I wanted to find which of 12 crystals of space group Cm that contain oxygen has a minimum direct gap of 1.026 eV, within 0.100 eV, calculating the minimum direct gap for one candidate at a time with PBE in CP2K 2026.2. Earlier calculations provide the formation energy for all candidates. I list them here.

| candidate | formation energy (eV/atom) |
|---|---|
| Sc2HfSiO7 | −3.3050 |
| Tl6BiSbO6 | −0.7072 |
| ZnSn5O6 | −1.1563 |
| La2TaPO8 | −2.8195 |
| CaZn3O4 | −1.7285 |
| HfGe2SnO8 | −1.9242 |
| LuAlGaInO6 | −2.3368 |
| Ba3SrCl4O2 | −2.6180 |
| LaLuY2O6 | −3.4379 |
| MgZn5O6 | −1.5962 |
| Sc2ZrSiO7 | −3.2405 |
| Sc2TiSiO7 | −3.2121 |

I guide the choice by a trend seen in earlier results for crystals of space group Cm that contain oxygen: those with a higher formation energy mostly have a smaller minimum direct gap. Starting candidate: CaZn3O4, result 1.300 eV. The result is above the target. Next came MgZn5O6, with a higher formation energy of −1.5962 eV/atom, which gave 1.048 eV. With this result inside the tolerance, I have found the crystal, after two runs.